## Search over pressure for a chosen lattice parameter a of Mg7ZnO8 (P2/m)

The lattice parameter a of Mg7ZnO8 (P2/m) depends on the pressure, and PBE+D3(BJ) runs in SIESTA 5.4.2 are used to find where it reaches 5.191 Å, within 0.002 Å. Calculations can be performed at 0, 1.5, 3 and 4.5 GPa only.

The first run, at 3 GPa, gives 5.159 Å. It is known that pressure usually shortens the lattice parameters. As the value so far is too low, 1.5 GPa is the appropriate next setting. It yields 5.174 Å. From the last two runs, a linear estimate places the target at about -0.2 GPa. At 0 GPa, the nearest setting available, the result is 5.191 Å. With this result inside the tolerance, the workflow finishes after three runs.